The target is a mean nearest-neighbour distance of 2.0035 Å for MgSnO3 (R-3), with a tolerance of 0.0030 Å. We vary the thickness of a film with (0001) faces and compute each setting with PET-OMAD-S+D3(BJ) in UPET. Runs are possible only at 4.7, 9.4, 14.1 and 18.8 Å, and the search therefore stays within this set.

We begin with a run at 9.4 Å. It gives 1.9877 Å. This is too low, and one run does not show which way to go, so we make a second run at 18.8 Å. It gives 2.0105 Å. We narrow the range between 9.4 Å and 18.8 Å with a run at 14.1 Å. It yields 2.0036 Å. With this result inside the tolerance around the target of 2.0035 Å, the search concludes after three runs.